Matching a wanted mean nearest-neighbour distance within crystals that contain germanium

We search 11 crystals that contain germanium for a mean nearest-neighbour distance of 2.4896 Å, allowing 0.0300 Å. The mean nearest-neighbour distance of each candidate is computed separately with PET-OMAD-S in UPET.

The known mean atomic mass of all candidates is listed in the following table.

```
candidate              mean atomic mass (u)
Si7Ge (R3)                             33.7
Si3Ge2 (C2/m)                          45.9
Hf4SiGeSn2O16 (P-4m2)                  54.5
Si2Ge3 (R3m)                           54.8
SiGe2PbN4 (I-4)                        54.6
Ge7Sn (P3m1)                           78.4
SiGe2C (P3m1)                          46.3
ZrWSi2Ge2 (Amm2)                       79.4
TiTaGe4 (F222)                         86.6
TaGe (zinc blende)                    126.8
Si2Ge (C2/m)                           42.9
```

Earlier results for crystals that contain germanium show that those with a higher mean atomic mass mostly have a larger mean nearest-neighbour distance. This guides the choice of candidates.

The first result, for TiTaGe4, is 2.6183 Å. To bring the value down, the next candidate has a lower mean atomic mass. This is Ge7Sn at 78.4 u, giving 2.4779 Å. With 2.4779 Å, Ge7Sn reaches the target of 2.4896 Å after two runs.